This memo sets out a search for the biaxial strain in the (0001) plane giving Sc2GaInO6 (P-3m1) an effective hole mass of 0.743 mₑ within 0.007 mₑ, using rev-vdW-DF2 calculations in VASP. Structural relaxation was carried out separately, with PBEsol, prior to these calculations. The settings that can be calculated are -1.6, -0.8, 0, +0.8 and +1.6 %. Values in between cannot be run.

The initial run was made at 0 % and gave 0.708 mₑ.

This is too low, and a single run does not show which way to go, so a second run was made at +0.8 %. It gives 0.679 mₑ.

Drawing a straight line through the two most recent results puts the target near −0.97 %. At −0.8 %, the closest available setting, the result is 0.742 mₑ.

The value falls within tolerance, which concludes the search after three runs.

The table below lists each run in turn, from first to last.

```
strain (%)  hole mass (mₑ)
0                    0.708
0.8                  0.679
−0.8                 0.742
```